Exercise: finding a target mean nearest-neighbour distance among crystals of space group P4/mmm

Using UPET 0.3.1 with PET-MAD-S 1.6, we calculate the mean nearest-neighbour distance of 10 crystals of space group P4/mmm, one at a time, looking for a value of 2.874 Å within 0.030 Å. Each candidate is listed below together with its mean atomic mass, which is known in advance.

| candidate | mean atomic mass (u) |
|---|---|
| SrTi2PbS6 | 58.3 |
| CaSn3Se2S2 | 77.3 |
| SrMgF4 | 31.3 |
| AlPd6Bi | 109.3 |
| NaAgF2 | 42.2 |
| Sc3GaN4 | 32.6 |
| CsPbBrCl2 | 98.2 |
| InAs | 94.9 |
| BaSrHf2O6 | 67.8 |
| Pb4Te2SeS | 149.4 |

For crystals of space group P4/mmm, previous calculations suggest that the mean atomic mass and the mean nearest-neighbour distance tend to rise together. We choose the next candidate on that basis. We start with SrMgF4. Its mean nearest-neighbour distance is calculated to be 2.267 Å. Too low. A higher mean atomic mass should help, so InAs is next, with a mean atomic mass of 94.9 u. It gives 2.876 Å. As this falls within the tolerance, the search ends with this crystal, after two runs in total.